For MoSeS (R3m), the share of Se replaced by Cl is sought at which the lattice parameter c equals 18.596 Å to within 0.020 Å. The calculations use MACE-MPA-0+D3(BJ) in MACE 0.3.16. Runs can be carried out at the following settings only: 0, 8.33, 14.29 and 25 %.

The search begins at 14.29 %, with a result of 18.794 Å. The result exceeds the target. To find which way to go, a further run is made at 25 %, which gives 18.933 Å. The direction was wrong, and so the next run is made at 8.33 %. It yields 18.711 Å. The change was in the right direction but too small. A run further on, at 0 %, gives 18.603 Å. This value meets the tolerance, and no further runs are needed.